The aim is to find, among 14 crystals that contain mercury, a crystal whose longitudinal speed of sound is 3.16 km/s within 0.03 km/s. Each candidate is calculated in turn with PBEsol in VASP. Below, each candidate is listed with its known mean atomic mass.

```json
[
  {"candidate": "Hg4Te3Se (P-4m2)", "mean atomic mass (u)": 158},
  {"candidate": "MgZnHg2Te4 (Pmm2)", "mean atomic mass (u)": 125},
  {"candidate": "AlHgAsSe (R3m)", "mean atomic mass (u)": 95},
  {"candidate": "YHg2 (P6/mmm)", "mean atomic mass (u)": 163},
  {"candidate": "Mg2Cd2HgTe5 (R3m)", "mean atomic mass (u)": 111},
  {"candidate": "Hg5TeSeS3 (R3m)", "mean atomic mass (u)": 131},
  {"candidate": "MgHgTeSe (R3m)", "mean atomic mass (u)": 108},
  {"candidate": "ZnHg3Se4 (P-43m)", "mean atomic mass (u)": 123},
  {"candidate": "HgSe (zinc blende)", "mean atomic mass (u)": 140},
  {"candidate": "Cd3HgTe3S (R3m)", "mean atomic mass (u)": 119},
  {"candidate": "Mg3Hg2Te5 (I-4m2)", "mean atomic mass (u)": 111},
  {"candidate": "Hg3Te2Se (I-4m2)", "mean atomic mass (u)": 156},
  {"candidate": "CdHg3S4 (Cm)", "mean atomic mass (u)": 105},
  {"candidate": "CdHgS2 (Cm)", "mean atomic mass (u)": 94}
]
```

Among crystals that contain mercury, a higher mean atomic mass mostly goes with a lower longitudinal speed of sound. This is known from earlier results. We use it to choose the next candidate.

1. The first calculation, for Hg5TeSeS3, gives 3.03 km/s.
2. Since the value is too low, Cd3HgTe3S is taken next for its lower mean atomic mass of 119 u. The result is 3.18 km/s.

This value is within the tolerance. The search ends with this crystal, after two runs.